Runs with r2SCAN+D3(BJ) in VASP were made to find the biaxial strain in the (100) plane at which RuO4 (C2/c) had an effective electron mass of 2.444 mₑ, within 0.007 mₑ. Calculations could be carried out only at -1.5, -0.75, 0, +0.75 and +1.5 %.

Starting at 0 %, the calculated value was 2.365 mₑ. As the value fell short of the target and one run could not show the direction, a second run was made at +1.5 %. It returned 2.442 mₑ. This met the tolerance, and no further runs were needed. In total, two runs were made.